Among 9 crystals of two elements, find one with a band gap of 0.8 eV to within 0.1 eV. Each candidate needs its own mBEEF calculation in VASP. The calculations used structures already relaxed with a different method, r2SCAN+rVV10.

The table below gives the known mean atomic mass of each candidate.

<table>
<tr><th>candidate</th><th>mean atomic mass (u)</th></tr>
<tr><td>MgS (Cmcm)</td><td>28</td></tr>
<tr><td>Se2C (Pnma)</td><td>57</td></tr>
<tr><td>Se2C (rutile)</td><td>57</td></tr>
<tr><td>Se2C (CdI2 type)</td><td>57</td></tr>
<tr><td>ZnS (Cmcm)</td><td>49</td></tr>
<tr><td>PbS (rock salt)</td><td>120</td></tr>
<tr><td>Sn2Te (Cmcm)</td><td>122</td></tr>
<tr><td>Se2C (Pa-3)</td><td>57</td></tr>
<tr><td>PbS (Cmcm)</td><td>120</td></tr>
</table>

Among crystals of two elements, a higher mean atomic mass mostly goes with a smaller band gap. We use this to choose the next candidate.

Start with MgS. The calculated band gap is 3.7 eV. This is above the target. Next comes PbS (rock salt), whose mean atomic mass is higher: 120 u. It gives 0.8 eV. This crystal meets the target of 0.8 eV. The search is complete.